Here there are 11 elemental crystals, and the goal is the one whose shear modulus comes to 46.27 GPa, within 2.00 GPa. Each candidate is calculated separately with r2SCAN+D4, using VASP 6.6.1. Here is the mean nearest-neighbour distance for each candidate, taken from earlier calculations:

```
candidate  structure  mean nearest-neighbour distance (Å)
Ba               bcc                                4.380
Ca               fcc                                3.926
Sb             Pm-3m                                3.072
K                bcc                                4.603
Mg               fcc                                3.170
Sb               bcc                                3.247
Al               fcc                                2.809
Si             Pm-3m                                2.516
K                fcc                                4.749
Bi             Pm-3m                                3.241
As             Pm-3m                                2.693
```

So, going by earlier results for elemental crystals, a larger mean nearest-neighbour distance mostly means a lower shear modulus, and that is how the candidate is chosen. The first calculation is for K (fcc), and the result is 1.22 GPa. The value is too low. The next choice is therefore As, which has a smaller mean nearest-neighbour distance of 2.693 Å, and its result is 46.05 GPa. That matches the target of 46.27 GPa, so this is the crystal the search was after.